**Selecting from crystals of space group R3m that contain molybdenum by density of states near the Fermi level**

This search covers 9 crystals of space group R3m that contain molybdenum, and the aim is a density of states near the Fermi level of 0.501 states/eV per atom within 0.010 states/eV per atom. Candidates are calculated one by one with PBE in CP2K. Structures used here come from an earlier relaxation with PBEsol. Already known for all candidates, the mean atomic mass is listed below.

| candidate | mean atomic mass (u) |
|---|---|
| HfMoSiC | 79 |
| Hf2VMo2N5 | 67 |
| TiMoN2 | 43 |
| Zr2VMo2N5 | 50 |
| WMoB4 | 54 |
| Ti2VMo2N5 | 41 |
| HfVMoC2 | 70 |
| ZrHfWMo3 | 124 |
| CoNiMoSi3 | 50 |

For crystals of space group R3m that contain molybdenum, earlier results point to a link: a higher mean atomic mass usually comes with a lower density of states near the Fermi level. The search uses this as a guide.

Starting with TiMoN2, the calculation gives 0.550 states/eV per atom. With the result too high, Zr2VMo2N5 is chosen for its higher mean atomic mass of 50 u. It yields 0.495 states/eV per atom. Here the search stops, since this crystal meets the target within the tolerance.